In this section I look for the share of Al replaced by Ga that brings the entropy at 298 K of AlN (wurtzite) to 11.82 J/(K·mol of atoms), within 0.30 J/(K·mol of atoms), with calculations done in VASP at the PBEsol level. Only the settings 0, 25, 50, 75 and 100 % were available for the runs.

Starting at 0 %, the calculation returns 10.41 J/(K·mol of atoms). A value below the target was obtained in the first run, which used a setting at one end of the range. The search is therefore continued on the one remaining side, with 50 %. The result is 13.48 J/(K·mol of atoms).

The last two runs give a straight line that meets the target at roughly 23 %, and the run at the closest available setting, 25 %, gives 11.96 J/(K·mol of atoms). Since this result lies within the tolerance, the search was complete after three runs.